# Searching crystals of space group P4/nmm for a target transverse speed of sound

This search looks for a transverse speed of sound of 2.36 km/s, within 0.06 km/s, among 10 crystals of space group P4/nmm. Each candidate is calculated in turn with PBEsol in Quantum ESPRESSO. Earlier calculations give the volume per atom of each candidate, as listed below.

```
candidate  volume per atom (Å³)
HfSnSe                   21.049
CoCu                     10.829
BaBrF                    24.613
BaClF                    22.759
BaIF                     28.006
TaSiAs                   15.841
MoSiAs                   15.100
YCuAs2                   18.106
ScAlN2                    9.873
BaCuSF                   18.363
```

In earlier results for crystals of space group P4/nmm, a larger volume per atom usually accompanies a lower transverse speed of sound. Candidates are chosen with this in mind.

The search begins with TaSiAs. Its transverse speed of sound is 3.35 km/s.

Since the value is above the target, we try HfSnSe, with a larger volume per atom of 21.049 Å³. This gives 2.38 km/s.

This lies within the tolerance, so this crystal is the one looked for.